At which biaxial strain in the (110) plane does the volume per atom of HfO2 (P4_2/nmc) reach 11.75 Å³, within 0.04 Å³? Calculations with PBE in VASP answer this. Only the values -1.5, 0, +1.5 and +3 % can be sampled in the calculations.

The first run, at 0 %, gives 11.22 Å³. The value so far is too low. We know that stretching a crystal usually gives it more volume. The next run therefore used +3 %. It gave 11.77 Å³. This value is close enough to the target. The search is complete after two runs. By interpolation, the value would be exactly 11.75 Å³ at about +2.89 %.